**Finding the pressure that gives YGaInN3 (C2/m) a chosen band gap**

The question is at which pressure the band gap of YGaInN3 (C2/m) reaches 1.74 eV, within 0.02 eV. We answer it with LAK calculations in VASP 6.6.1. The calculations used structures that had first been relaxed with PBEsol. Keep in mind that calculations are possible at 0, 3, 6 and 12 GPa and at no other settings.

Run 1 is made at 0 GPa. Result: 1.35 eV. We started at the edge of the range of settings, and the value obtained there falls short of the target. This leaves only one side open. The second step therefore takes 3 GPa, and the calculation returns 1.46 eV. The last two runs, joined by a straight line, point to roughly 10.6 GPa. At 12 GPa, the nearest setting available, the result is 1.75 eV. This lies within the tolerance around the target of 1.74 eV, so the search ends after three runs.